We screen 11 crystals that contain titanium for a transverse speed of sound of 3.14 km/s, allowing 0.10 km/s, with sequential SevenNet-0 calculations in SevenNet.

The following table gives the known mean atomic mass of each candidate.

```json
[
  {"candidate": "HfTi2WO8 (C2/m)", "mean atomic mass (u)": 49},
  {"candidate": "Ti3NbSi8 (Amm2)", "mean atomic mass (u)": 38},
  {"candidate": "Y2TiNiO6 (P2_1/c)", "mean atomic mass (u)": 38},
  {"candidate": "Cs4TiGeCl12 (R-3m)", "mean atomic mass (u)": 60},
  {"candidate": "Ti3Co3Si2Ge (P-6)", "mean atomic mass (u)": 50},
  {"candidate": "HfTiC (R3m)", "mean atomic mass (u)": 79},
  {"candidate": "CaLaTiAlO6 (F-43m)", "mean atomic mass (u)": 35},
  {"candidate": "ZrHf2TiSi4 (Pm)", "mean atomic mass (u)": 76},
  {"candidate": "TiTaW2 (Heusler)", "mean atomic mass (u)": 149},
  {"candidate": "TiRuGe2O8 (Imm2)", "mean atomic mass (u)": 35},
  {"candidate": "Ti2GeO6 (C2)", "mean atomic mass (u)": 29}
]
```

The choice of candidates follows a trend seen in earlier results for crystals that contain titanium. In these, a higher mean atomic mass usually comes with a lower transverse speed of sound.

Our first calculation, for ZrHf2TiSi4, gives 2.87 km/s. The result lies below the target, which points to Ti3Co3Si2Ge with its lower mean atomic mass of 50 u. It yields 2.86 km/s. Against expectation, the result for Ti3Co3Si2Ge is further from the target, so the mean atomic mass gives only partial guidance. We keep searching. Since the result is too low, the next candidate has a lower mean atomic mass. Ti3NbSi8 (38 u) gives 3.13 km/s. This makes it the crystal sought, and the search stops here.